We searched for the biaxial strain in the (11-20) plane that brought the effective hole mass of ZnTe (P6_422) to 0.113 mₑ, within 0.002 mₑ, using WC calculations in SIESTA. Runs could be carried out only at -3.6, -2.4, -1.2 and 0 %.

We started at −3.6 %, which gave 0.109 mₑ.

The first result, obtained at the end of the available range, was too low. Only one direction was left to search, and −1.2 % was tried next. It gave 0.124 mₑ.

Drawing a straight line through the last two results gave about −3.0 % for the target. The run at −2.4 %, the nearest possible setting, gave 0.113 mₑ.

That result was close enough to 0.113 mₑ, so the search stopped after three runs.